We look among 13 crystals of space group Pmm2 for one whose minimum optical phonon frequency equals 50 cm⁻¹ to within 2 cm⁻¹. Each candidate in turn receives an EAM calculation in LAMMPS. Previous calculations provide the volume per atom of all candidates, and the following table summarizes them.

```
candidate,volume per atom (Å³)
NiAg3,15.920
Co3NiPdPt,12.322
TiAlAg6,17.206
TiCu6W,13.293
Fe2Ni3PdPt2,12.341
CuPtMo2,15.128
FeCo2Ni,11.154
NiCu5AgPt,12.578
FeCo2Pt,11.601
Ag7Au,17.099
FeCo2Pd,12.228
Fe2Ni4PdPt,11.904
Co4Ni5Cu3,11.193
```

The choice of the next candidate follows a trend seen in earlier results for crystals of space group Pmm2: a larger volume per atom mostly comes with a lower minimum optical phonon frequency.

We begin with Co3NiPdPt, which gives 66 cm⁻¹.

Since the result exceeds the target, the next candidate has a larger volume per atom. We take TiCu6W (13.293 Å³) and find 51 cm⁻¹.

The result meets the target of 50 cm⁻¹, so this crystal is the one sought.